## Search among crystals of space group I4/mmm for a given volume per atom

Candidates are drawn from 12 crystals of space group I4/mmm, and for each in turn the volume per atom is calculated with MACE-MPA-0 in MACE. The aim is a value of 31.9 Å³, within 0.8 Å³. The known mean atomic masses of the candidates are as follows.

```json
[
  {"candidate": "Hf2Ag", "mean atomic mass (u)": 155},
  {"candidate": "ZnAl2O4", "mean atomic mass (u)": 26},
  {"candidate": "Ba2ZrTe4", "mean atomic mass (u)": 125},
  {"candidate": "V7Co", "mean atomic mass (u)": 52},
  {"candidate": "Lu2ZnO4", "mean atomic mass (u)": 68},
  {"candidate": "BaNi2As2", "mean atomic mass (u)": 81},
  {"candidate": "Sr4Bi2O", "mean atomic mass (u)": 112},
  {"candidate": "Sr2Cu3Br2O4", "mean atomic mass (u)": 54},
  {"candidate": "Bi2SeO2", "mean atomic mass (u)": 106},
  {"candidate": "LuC2", "mean atomic mass (u)": 66},
  {"candidate": "HfZn3", "mean atomic mass (u)": 94},
  {"candidate": "La4Ni3O8", "mean atomic mass (u)": 57}
]
```

For crystals of space group I4/mmm, earlier calculations indicate that the volume per atom is mostly larger where the mean atomic mass is higher. The selection of candidates follows this trend.

La4Ni3O8 is taken first. Its volume per atom is 14.4 Å³.

The result falls short of the target. The next candidate is therefore Ba2ZrTe4, whose mean atomic mass is higher at 125 u, and it yields 39.0 Å³.

Linear estimation from the last two results points to a mean atomic mass near 105 u. Bi2SeO2, whose mean atomic mass is 106 u, is the closest left, and it gives 19.1 Å³.

A straight line through the last two results puts the target at a mean atomic mass of about 118 u. Of the candidates left, Sr4Bi2O comes nearest (112 u), and it gives 32.0 Å³.

The result falls within the tolerance of the target, so this is the crystal being sought.